The target is a strain normal to the plane of 2.057 % for AlGa5P6 (C222), within 0.200 %, and the setting to be found is the biaxial strain in the (001) plane. All runs use PBEsol in the unnamed plane-wave code. Runs are possible at -2.4, -1.2, +1.2 and +2.4 % and at no other setting.

Starting at +1.2 %, the calculation gives -1.113 %. With the result too low, the choice of the next setting follows from the fact that a crystal that is stretched in a plane usually gets thinner across it. Running -2.4 % gives 2.171 %.

That is within the accepted range of the target, so the search finishes here. An interpolation between the runs gives about -2.28 % as the setting for exactly 2.057 %.